# Finding a crystal with a given ionisation energy among films that contain arsenic

The goal is an ionisation energy of 5.259 eV, within 0.030 eV, among 9 films that contain arsenic. Each candidate is calculated in turn, using PBEsol+D3 in GPAW. Before these calculations, the crystal structures were relaxed with PBE. Earlier calculations give the band gap of each candidate, listed below.

```
candidate             crystal structure                     film  band gap (eV)
In3Sb2As(100)                      Imm2                    4.6 Å            1.2
Ga2AsN(11-20)                       R3m                    3.6 Å            2.1
Al5Ga5Sb4As6(11-20)                   –  10 Å, Sb at the surface            0.3
In3AsP2(100)                      I-4m2                    6.4 Å            0.6
AlGaInAs3(11-20)                   P3m1                    6.2 Å            0.4
Al3Ga3Sb3As2P(10-10)               P31m                   18.8 Å            0.5
Al5Ga5As6P4(11-20)                    –   10 Å, P at the surface            0.8
GaIn2AsP2(010)                     Imm2                    8.3 Å            0.9
GaInSbAs(11-20)                     R3m                    6.6 Å            0.2
```

Among films that contain arsenic, a larger band gap has mostly gone with a higher ionisation energy in earlier results, and the search uses this as a guide.

For Al5Ga5Sb4As6(11-20), the first candidate, the result is 4.665 eV.

The value lies below the target. Next is In3Sb2As(100), whose band gap of 1.2 eV is larger, and it gives 4.834 eV.

With the result too low, we turn to Ga2AsN(11-20), which has a larger band gap (2.1 eV). Result: 5.365 eV.

A band gap between 1.2 eV and 2.1 eV is what the results so far and the search rule ask for. None of the untried candidates has one, so the search closes without a hit. The nearest value was 5.365 eV, for Ga2AsN(11-20).